The aim is to find which of 14 crystals that contain aluminium has a formation energy of -0.908 eV/atom, within 0.060 eV/atom. The formation energy is calculated for one candidate at a time with PBEsol in Quantum ESPRESSO.

The volume per atom of each candidate is known from earlier calculations and is listed below.

```
candidate,volume per atom (Å³)
Sc3AlO6 (R3),10.70
AlGa2InAs2P2 (Pm),22.66
Hf6AlBSb (P-6),18.87
TiAlW2 (P4/mmm),15.43
TiTaAl2 (P4/mmm),16.07
Al2In2BAs5 (Cm),22.63
Al2Ir (P-62m),14.39
Al3BN4 (Pm),9.28
YScAlN3 (I4mm),11.65
Al3PN2 (P3m1),13.23
GaAlP2 (P2/m),20.57
AlGaIn2As4 (P3m1),25.43
AlB2SbP2 (I-4m2),16.43
AlSi2Se6 (C222),32.26
```

For crystals that contain aluminium, earlier results link a larger volume per atom with a higher formation energy in most cases. Candidates are picked on that basis. Starting with TiAlW2, the result is 0.044 eV/atom. To bring the value down, Al3BN4 is calculated next, with a smaller volume per atom of 9.28 Å³. It yields -1.264 eV/atom. Fitting a straight line to the last two points gives a target volume per atom near 10.95 Å³. Sc3AlO6, with 10.70 Å³, is the nearest candidate left and gives -3.460 eV/atom. The result for Sc3AlO6 moved away from the target, against the rule of thumb, so volume per atom alone does not decide the outcome. The search continues. Since the value is below the target, a crystal with a larger volume per atom is chosen next. This is Al2Ir (14.39 Å³), which gives -0.751 eV/atom. On a linear estimate, the target corresponds to a volume per atom of about 14.18 Å³. Among the candidates not yet tried, Al3PN2 is closest with 13.23 Å³. Its result is -0.917 eV/atom. This crystal is the one that was looked for, and the search ends here.